### Steering SrSnO3 (Imma) towards a target lattice parameter c through the pressure

The question is simple: for which pressure does the lattice parameter c of SrSnO3 (Imma) come to 5.67 Å, within a margin of 0.01 Å? Calculations with PET-MAD-S 1.6 in UPET supply the answer. Any answer has to come from a short list, since runs are available at 0, 2.5, 5, 7.5 and 10 GPa and nowhere in between.

We begin at 0 GPa, which yields 5.76 Å. Because pressure usually shortens the lattice parameters, a value that is too high points towards 2.5 GPa. Running that setting yields 5.73 Å. Drawing a straight line through the two most recent results puts the target near 7.5 GPa. We run at 7.5 GPa, the closest setting on offer, and get 5.69 Å. If the last two results are joined by a straight line, the target lies at about 10.0 GPa. The nearest setting available, 10 GPa, gives 5.67 Å. This falls within the tolerance of the target, and the search ends after four runs.